## Value of the strain along [100] under uniaxial stress for a chosen maximum zone-centre phonon frequency without LO shift in Mg2ZnO3 (I4/mmm)

For Mg2ZnO3 (I4/mmm), the strain along [100] under uniaxial stress is sought at which the maximum zone-centre phonon frequency without LO shift comes to 553.7 cm⁻¹ within 0.4 cm⁻¹. The runs use SevenNet-0 in SevenNet. Calculations are available only at the following settings: -1.6, -0.8, 0, +0.8 and +1.6 %.

Starting at 0 %, the value comes out as 549.5 cm⁻¹.

Since the value is too low and its trend unknown, a second run is made at -0.8 %. It yields 547.5 cm⁻¹.

A linear estimate from the last two runs points to about +1.68 %. The closest setting available is +1.6 %, which gives 553.7 cm⁻¹.

The target of 553.7 cm⁻¹ is thus met within the tolerance, and the search stops here.